Tuning the mean nearest-neighbour distance of MoTe2 (single layer) by share of Te replaced by Se

The target was a mean nearest-neighbour distance of 2.6993 Å for MoTe2 (single layer), with a tolerance of 0.0200 Å, and the setting to find was the share of Te replaced by Se. All runs used Stillinger-Weber in LAMMPS. The calculations could only be run at 0, 16.7, 50, 83.3 and 100 %.

The starting point was 0 %, and the run there gave 2.7311 Å.

The result from the first run, made at an end setting, was too high. Because no setting existed past that end, the search could only continue in one direction, and 16.7 % gave 2.6549 Å.

Neither 0 % nor 16.7 % gave a result within the tolerance, although these two neighbouring settings straddled 2.6993 Å. Interpolating linearly between them gave about 7 %. Of the two, 0 % came closest with 2.7311 Å.